Goal for HgSe (zinc blende): find the thickness of a film with (110) faces that gives a mean nearest-neighbour distance of 2.5918 Å, to within 0.0020 Å. Runs are done in UPET 0.3.1 at the PET-OMAD-S level. Calculations are limited to 4.3, 8.7, 13 and 17.4 Å.

The first setting tried is 17.4 Å, which gives 2.5994 Å. With the first run at the end of the range and the result too high, the search can only go one way. 8.7 Å comes next and gives 2.5837 Å.

Between 8.7 Å and 17.4 Å the value must cross the target. At 13 Å the result is 2.5917 Å. Close enough to 2.5918 Å. Stopped after three runs.